The task is to find the biaxial strain in the (10-10) plane at which WC (WC type) has a maximum zone-centre phonon frequency without LO shift of 400 cm⁻¹. A deviation of 3 cm⁻¹ is allowed. Each run uses CHGNet 0.3.0 in the chgnet package. The calculations can be done only at 0, +0.75, +1.5 and +2.25 %.

The first setting tried is 0 %. It yields 415 cm⁻¹. The first run sits at one end of the available settings. Its value is too high. Settings on one side remain to be tried. Next comes +1.5 %, with a result of 401 cm⁻¹. The result agrees with 400 cm⁻¹ within the tolerance. The search ends after two runs.